# Selection of a crystal from crystals of space group I4_1/amd that contain nitrogen by its density

The question is which of 10 crystals of space group I4_1/amd that contain nitrogen has a density of 8.601 g/cm³, within 0.200 g/cm³. The density is calculated for one candidate at a time with r2SCAN in VASP. Already known for each candidate is the mean atomic mass, as listed here:

```
candidate  mean atomic mass (u)
YScN2                     40.47
CaHfN2                    61.65
YGaN2                     46.66
MgHfN2                    57.70
Ta2CN                     96.98
YInN2                     57.94
LuInN2                    79.45
Ti2N                      36.58
YAlN2                     35.98
HfCdN2                    79.73
```

Previous results on crystals of space group I4_1/amd that contain nitrogen were used as a guide. For these, a higher mean atomic mass has mostly been accompanied by a higher density. The search begins with Ta2CN. Its density comes out as 14.685 g/cm³. Too high a value is obtained, so the search moves to a lower mean atomic mass. MgHfN2, at 57.70 u, gives 8.662 g/cm³. With the target of 8.601 g/cm³ matched within tolerance, the search ends at this crystal after two runs.